Among 8 crystals that contain sulfur, which reaches a band gap of 1.26 eV to within 0.10 eV? Unnamed-code calculations with RS-DDH, one candidate at a time, will tell. Geometries come from an earlier relaxation with HSE06.

Already available for every candidate is its mean atomic mass:

```
candidate,structure,mean atomic mass (u)
La2TaNbS8,C2,67.35
SnS2,Fd-3m,60.94
Mg4TeS3,Cm,40.12
LaNbS4,C2/c,60.01
Mg2TeS,Cm,52.07
Mg4Te3S,Cm,64.01
MgS,wurtzite,28.18
GeS2,I-42d,45.58
```

The mean atomic mass serves as a guide here, since earlier results for crystals that contain sulfur show that a higher mean atomic mass mostly comes with a smaller band gap.

First run: GeS2, giving 4.11 eV. Since that is too high, Mg4Te3S, with a higher mean atomic mass of 64.01 u, is next. Result: 3.14 eV. The result is above the target. We move to a higher mean atomic mass and take La2TaNbS8 (67.35 u), which gives 1.22 eV. This is the crystal that was looked for. Total: three runs.